The question addressed here is which of 8 crystals of space group C2/m has a minimum direct gap of 1.0 eV, within 0.1 eV. The minimum direct gap is calculated for one candidate at a time with r2SCAN in VASP. Previous calculations have established the mean nearest-neighbour distance of each candidate, and these values are summarized in the table.

```
candidate  mean nearest-neighbour distance (Å)
TaGaO4                                    1.89
YSc2Al2N5                                 2.13
TiPt2SnS8                                 2.42
Hg2Pb3S5                                  2.80
Zr3HfS8                                   2.56
SiGe                                      2.38
NaBiO3                                    2.17
YIn4N5                                    2.31
```

In crystals of space group C2/m, a larger mean nearest-neighbour distance has usually been associated with a smaller minimum direct gap. This observation, limited to crystals of space group C2/m, guides the order in which candidates are examined.

1. The search begins with SiGe, for which the calculation gives 0.7 eV.
2. This result is too low, so a crystal with a smaller mean nearest-neighbour distance is taken next: YIn4N5, whose mean nearest-neighbour distance is 2.31 Å. It gives 1.0 eV.

This crystal is therefore the one sought, and the search concludes.